# Cu2ZnSnSe4 (I-42m): reaching a target volume per atom by varying the biaxial strain in the (001) plane

The volume per atom of Cu2ZnSnSe4 (I-42m) depends on the biaxial strain in the (001) plane. Which biaxial strain in the (001) plane gives 22.01 Å³, within 0.03 Å³? LDA calculations in CP2K are used to find out. Runs are available only at -1.6, -0.8, 0, +0.8 and +1.6 %.

The search starts at 0 %. The result is 22.15 Å³.

The value so far is too high. Since stretching a crystal usually gives it more volume, the next setting is -0.8 %. It gives 22.01 Å³.

That is close enough to 22.01 Å³. Search done after two runs.